Screening crystals that contain indium for a chosen band gap

The search covers 10 crystals that contain indium, looking for a band gap of 0.58 eV within 0.06 eV. I calculated the band gap for one candidate at a time, with PBE in VASP 6.6.1. The crystal structures themselves had been relaxed beforehand with a different method, PBEsol.

Before starting, we already had the mean atomic mass for all candidates, given in the following table.

```
candidate   structure  mean atomic mass (u)
GaIn3Se4         Cmmm                 91.26
Sc2GaIn2N5        R3m                 45.93
ScInN2       I4_1/amd                 46.95
GaInS3            R3c                 56.14
Al2InAsP2        P3m1                 50.94
GaIn3P4           R3m                 67.26
In2CdO4        spinel                 58.01
Ga2InHg3C3      P-62m                 99.12
In3Ni        P6_3/mmc                100.79
In6Sb3As2P         Pm                102.92
```

Among crystals that contain indium, a higher mean atomic mass has mostly gone with a smaller band gap in earlier results. I used that to guide the choice. I started with ScInN2, which gives 1.56 eV. The result is above the target. I therefore moved to a crystal with a higher mean atomic mass, namely GaIn3Se4 (91.26 u), which gives 0.00 eV. The value is too low. Going to a lower mean atomic mass leads to GaIn3P4 at 67.26 u, which gives 0.56 eV. That is close enough to 0.58 eV, so the search stops with this crystal.